**Share of In replaced by Pb required for a specified lattice parameter b in InFe (P6/mmm)**

The task is to determine the share of In replaced by Pb that brings the lattice parameter b of InFe (P6/mmm) to 9.200 Å within 0.020 Å. All runs use PET-OMat-S in UPET. The accessible settings are limited to 0, 16.7, 50, 83.3 and 100 %.

A first calculation at 0 % returns 9.137 Å. The extreme setting used first gave a value below the target, so the search continues on one side only, with 16.7 %. The result is 9.162 Å. The last two runs, joined by a straight line, give an estimate of about 42 %. The next run is at 50 %, the nearest setting available, and gives 9.245 Å. The results for the adjacent settings 16.7 % and 50 % enclose 9.200 Å, yet each lies outside the tolerance. The closest result belongs to 16.7 % and amounts to 9.162 Å. Joining the two results by a straight line gives an estimate of about 32 % for the target.